### Which biaxial strain in the (001) plane gives Cu2ZnSnS4 (I-4) the wanted volume per atom

This search looks for the biaxial strain in the (001) plane at which the volume per atom of Cu2ZnSnS4 (I-4) comes to 20.48 Å³, within 0.03 Å³, using HISS in the unnamed code. Only the settings 0, +1.2, +2.4 and +3.6 % are available for runs.

We start at 0 % and obtain 19.95 Å³. The value so far is too low. Since stretching a crystal usually gives it more volume, the search moves to +1.2 %, which gives 20.14 Å³. From a linear estimate on the last two points, the target lies at about +3.3 %. The run at the nearest setting, +3.6 %, gives 20.49 Å³. This value falls within the tolerance, and the search concludes.